The aim is the strain along [1-100] under uniaxial stress at which GaAlN2 (P3m1) has a band gap of 2.60 eV, within 0.01 eV. Runs with PBE in VASP are used to find it. The available settings are limited to 0, +1.2, +2.4 and +3.6 %.

The first run, at +3.6 %, gives 2.37 eV. Run one, at the end of the available range, fell short of the target. This left settings on a single side only. The next choice was +2.4 %, with a result of 2.45 eV. By a straight line through the two latest values, the target lies at about +0.2 %. At 0 %, the nearest setting, the result is 2.60 eV. This lies within the tolerance of the target, so the search ends.